Search among 16 tungsten-doped crystals for one with a substitution energy of -0.435 eV, with a tolerance of 0.090 eV. The substitution energy of each candidate is calculated in turn, with rev-vdW-DF2 in VASP.

Known distances to the site's neighbours of the candidates, taken from earlier calculations:

| candidate | crystal structure | defect | mean distance to neighbours (Å) |
|---|---|---|---|
| YNbSe4 | P2/m | W-doped, cell of 24 atoms | 2.5739 |
| VSbSe4 | P-6m2 | W-doped, +2% biaxial strain in the (0001) plane, cell of 24 atoms | 2.5773 |
| Mo4Te7Se | P3m1 | W-doped, cell of 36 atoms | 2.7310 |
| TaMoSe4 | P-6m2 | W-doped, cell of 24 atoms | 2.5548 |
| ZrSe2 | CdI2 type | W-doped, cell of 27 atoms | 2.5939 |
| MoTeSe | P-6m2 | W-doped, cell of 24 atoms | 2.5640 |
| NbMoTe4 | P-6m2 | W-doped, cell of 24 atoms | 2.7458 |
| Mo4Se7S | P3m1 | W-doped, cell of 36 atoms | 2.5387 |
| PtSnSe4 | P-3m1 | W-doped, cell of 24 atoms | 2.5419 |
| NbSeS | P-3m1 | W-doped, cell of 24 atoms | 2.4991 |
| Ta2Se | P4/nmm | W-doped, cell of 24 atoms | 3.0088 |
| MoSe2 | P6_3/mmc | W-doped, cell of 24 atoms | 2.5416 |
| MoO3 | P2_1/m | W-doped, cell of 32 atoms | 1.8535 |
| ZrMoS4 | P-6m2 | W-doped, cell of 24 atoms | 2.4497 |
| ReNCl4 | I4 | W-doped, cell of 24 atoms | 1.7682 |
| NbMoSe4 | P-6m2 | W-doped, cell of 24 atoms | 2.5541 |

Earlier results for tungsten-doped crystals show that those with a larger distance to the site's neighbours mostly have a higher substitution energy. This guides the choice among the candidates.

First candidate: W-doped PtSnSe4, with a substitution energy of 0.274 eV. With the value too high, W-doped ZrMoS4 comes next for its smaller distance to the site's neighbours of 2.4497 Å, and it gives 0.190 eV. Above target, so the next pick is W-doped MoO3, whose distance to the site's neighbours, 1.8535 Å, is smaller. Result: -0.498 eV. This is the crystal we were looking for, so the search stops here.